This page records a search for the thickness of a film with (110) faces that gives InAgSe2 (I-42d) a band gap of 0.93 eV, within 0.03 eV. All runs were made with PBE in the unnamed plane-wave code. The runs are restricted to 6.6, 8.8, 10.9 and 13.1 Å.

The first run is made at 6.6 Å, and 1.33 eV is obtained. Too high a value was returned by the first run, made at an extreme setting. This left settings on a single side, of which 10.9 Å was taken next. It gave 0.91 eV. With this, the target of 0.93 eV is met within the tolerance, and the search is ended.